## Progress on finding the share of Sn replaced by Ge that gives SnO2 (I4_1/amd) the wanted density

At what share of Sn replaced by Ge does the density of SnO2 (I4_1/amd) come to 6.32 g/cm³, within 0.03 g/cm³? To answer this, we ran calculations with rigid-ion Morse in LAMMPS 22 Jul 2025 at a sequence of settings. Only the settings 0, 25, 50, 75 and 100 % were available for runs, and no values between them have been computed.

The first run, at 25 %, gave 6.20 g/cm³. Since the value was below the target and one run alone gave no indication of direction, we tried 75 % next and obtained 5.88 g/cm³. Following a straight line through the previous two results, we expected to meet the target at about 6 %. The closest available setting, 0 %, gave 6.31 g/cm³. Since this is within the tolerance, the search was complete.

All of the runs described above appear in the next table, listed in the sequence in which they were made.

```
share replaced (%)  density (g/cm³)
25                             6.20
75                             5.88
0                              6.31
```